Question: at which pressure does the volume per atom of Zr2Fe2AsI (R3m) reach 17.283 Å³, within 0.050 Å³? Answered with PBE calculations in GPAW 26.7.0. Only the settings 0, 2.5, 5 and 10 GPa are open for runs.

Starting at 0 GPa, the result is 17.873 Å³. Current value: too high. It is known that pressure lowers the volume per atom. This points to 2.5 GPa as the next setting, and it gives 17.558 Å³. On a straight line through the last two runs, the target falls at about 4.7 GPa. The run at 5 GPa, closest to that, gives 17.274 Å³. That is near enough to 17.283 Å³, so the search ends after three runs.